Finding the pressure that gives ZnAu (CsCl type) its wanted volume per atom

Calculations with PBEsol in VASP tell us at which pressure the volume per atom of ZnAu (CsCl type) equals 14.847 Å³ within 0.060 Å³. Only the settings 0, 5, 10 and 15 GPa are available for a run, and the search stays within them.

The search begins at 0 GPa, which gives 15.324 Å³. At this point the value is too high. The next run uses 5 GPa, because pressure lowers the volume per atom, and it gives 14.839 Å³. The search ends here, since the result matches 14.847 Å³ within the tolerance. The runs suggest, by interpolation, that exactly 14.847 Å³ lies at about 4.92 GPa.